Target mean nearest-neighbour distance of Ni4B3 (Pnma) and the biaxial strain in the (001) plane that yields it

We search for the biaxial strain in the (001) plane at which the mean nearest-neighbour distance of Ni4B3 (Pnma) reaches 1.971 Å within 0.001 Å, using PBEsol calculations in VASP. The available settings are limited to -3, -2, -1 and 0 %.

At −1 %, the first calculation yields 1.976 Å. So far the result is too high. From physics, stretching a crystal usually moves its atoms apart. This points to −3 %, and the run gives 1.964 Å. A straight line through the last two runs reaches the target at about −1.8 %. The nearest available setting is −2 %, which gives 1.970 Å. The search therefore ends after three runs, since the result falls within the tolerance.